The aim is to find the biaxial strain in the (001) plane at which GeO2 (Pccn) has a mean nearest-neighbour distance of 1.725 Å, within 0.001 Å. Each run is a rigid-ion Morse calculation in LAMMPS. The search is limited to the settings 0, +1.5, +3 and +4.5 %, since runs are possible there and nowhere else.

The search starts at +4.5 %. The result is 1.733 Å. The current result is too high, and stretching a crystal usually moves its atoms apart. The search therefore continues with +1.5 %, which gives 1.717 Å. By a linear estimate from the last two runs, the target lies at about +3.0 %. The next run uses the nearest setting, +3 %, and gives 1.725 Å. This is within the tolerance. The search is complete.

The following table gives each run in sequence, from first to last.

```
strain (%)  mean nearest-neighbour distance (Å)
4.5                                       1.733
1.5                                       1.717
3                                         1.725
```